**Dependence of the Young's modulus of BP (zinc blende) on share of B replaced by Ga**

At which share of B replaced by Ga does BP (zinc blende) attain a Young's modulus of 158 GPa, within 8 GPa? The question was addressed by a series of PET-OMAD-S calculations in UPET 0.3.1. Calculations are available only at 0, 25, 50, 75 and 100 %.

The first setting tested was 75 %, giving 134 GPa. Being below the target, this value calls for a second run to show which way to go. At 50 %, 176 GPa was obtained. Neither 50 % nor 75 % gives a result within the tolerance of the target, although 158 GPa lies between the two. No further settings are available between them. The best result is 176 GPa, obtained with 50 %, and the target corresponds to about 61 % on a straight line between the two results.